To find which of 15 crystals that contain yttrium reaches a formation energy of −2.3769 eV/atom (within 0.1000 eV/atom), candidates were run one by one with PBEsol in VASP 6.6.1.

For each candidate, the volume per atom is already known from earlier calculations:

```
candidate  structure  volume per atom (Å³)
LaYAl2O6          R3                11.689
Y4AlInN6        P3m1                16.119
BaY2HfO6         R32                14.971
Y2Zn2AuPt       P4mm                19.129
YScN2             Cm                12.752
YScSiGeO7         P1                12.577
Lu3YO6            R3                14.418
YNbPb2O6        Amm2                15.434
YGaSbP          Pmm2                28.816
Y2ZnS4        spinel                22.908
CaYCu3S4       P-43m                21.581
YBiH2O4           Pm                11.602
LaY2Cd3        P-3m1                26.434
NdLu2YO6         R32                13.710
Ca2YInSe5     Cmc2_1                25.064
```

For crystals that contain yttrium, earlier results link a larger volume per atom to a higher formation energy in most cases. The choice of candidates follows that trend.

Run 1: Ca2YInSe5, with −1.5276 eV/atom. Next, CaYCu3S4, picked for its smaller volume per atom of 21.581 Å³ because the last value was too high. It returns −0.8250 eV/atom. Against expectation, CaYCu3S4 lands further from the target. Volume per atom alone does not decide the outcome, and the search goes on. Next, NdLu2YO6, picked for its smaller volume per atom of 13.710 Å³ because the last value was too high. It returns −3.5536 eV/atom. Drawing a straight line through the last two points places the target near a volume per atom of 17.104 Å³. Y4AlInN6 (16.119 Å³) is nearest among those left and gives −1.2572 eV/atom. The next choice follows a straight line through the last two results, which reaches the target at a volume per atom near 14.944 Å³. Nearest remaining is BaY2HfO6 (14.971 Å³), with −3.2448 eV/atom. On a linear estimate, the target corresponds to a volume per atom of about 15.472 Å³. Running YNbPb2O6, the closest remaining candidate at 15.434 Å³, gives −2.3549 eV/atom. This is the crystal the search was looking for, so it ends here.